At which share of In replaced by Al does the volume per atom of In2O3 (R-3c) reach 11.83 Å³, within 0.20 Å³? We answer this with calculations using MACE-MPA-0 in MACE 0.3.16. Runs are available at 0, 25, 50, 75 and 100 % and at no other settings.

Our starting point is 75 %, which gives 9.70 Å³. Since the value is too low and one run gives no direction, we probe at 100 %. This gives 8.74 Å³. From a linear estimate through the last two runs we get about 20 %, so we run at the nearest available setting, 25 %. It gives 11.90 Å³. This lies within the tolerance, so we are done.